### Screening crystals that contain scandium for a target formation energy

Which of 12 crystals that contain scandium has a formation energy of -3.07 eV/atom, within 0.10 eV/atom? We calculate the formation energy one candidate at a time with PBE in the unnamed plane-wave code.

From earlier calculations, the candidates have the following values of mean nearest-neighbour distance.

| candidate | mean nearest-neighbour distance (Å) |
|---|---|
| Sc2Nb2AgAu (Cm) | 2.9651 |
| ScCdSi (P-6m2) | 2.7359 |
| LuScAl2O6 (P2_1/c) | 1.8584 |
| ScAlIn2O4 (P-3m1) | 2.1030 |
| ScGaO3 (R-3c) | 1.8821 |
| ScIn3O6 (R3) | 2.1239 |
| ScBSO2 (Cc) | 1.6160 |
| Sc6AlGa3N10 (Amm2) | 2.1583 |
| Sc3GaIn2N6 (R3) | 2.0638 |
| ScAl3Ga2N6 (C2/m) | 2.0518 |
| LaSc2BiO6 (R32) | 2.1527 |
| YSc2In3N6 (Cm) | 2.2992 |

We are guided by a trend from earlier results for crystals that contain scandium: a larger mean nearest-neighbour distance mostly comes with a higher formation energy.

Our first calculation, for LaSc2BiO6, yields -2.88 eV/atom.

The result is above the target. Next is ScAlIn2O4, with a smaller mean nearest-neighbour distance of 2.1030 Å, giving -2.23 eV/atom.

The result for ScAlIn2O4 moved away from the target, against the rule of thumb, so the mean nearest-neighbour distance is not all that counts. We continue the search. To bring the value down, the search moves to a smaller mean nearest-neighbour distance and takes LuScAl2O6 (1.8584 Å), which gives -3.05 eV/atom.

With this result the crystal meets the target of -3.07 eV/atom, and we stop after three runs.